The question is at which biaxial strain in the (001) plane the minimum direct gap of MgO (rock salt) reaches 4.852 eV, within 0.020 eV. We answer it with LDA calculations in FLEUR. Before these calculations, all structures were relaxed with r2SCAN. No settings other than -1.6, -0.8, 0, +0.8 and +1.6 % can be used for a run.

The starting point is 0 %, with a result of 4.771 eV. The value is below the target. A single run does not show the direction, so we try -1.6 % next and obtain 4.955 eV. From a linear estimate through the two most recent runs, the target should lie at about -0.70 %. The next run is at -0.8 %, the nearest available setting, and gives 4.863 eV. The search ends at -0.8 %: the value 4.863 eV meets the target of 4.852 eV, after three runs.

For reference, all runs are collected in the following table in the order they were carried out.

<table>
<tr><th>strain (%)</th><th>minimum direct gap (eV)</th></tr>
<tr><td>0</td><td>4.771</td></tr>
<tr><td>-1.6</td><td>4.955</td></tr>
<tr><td>-0.8</td><td>4.863</td></tr>
</table>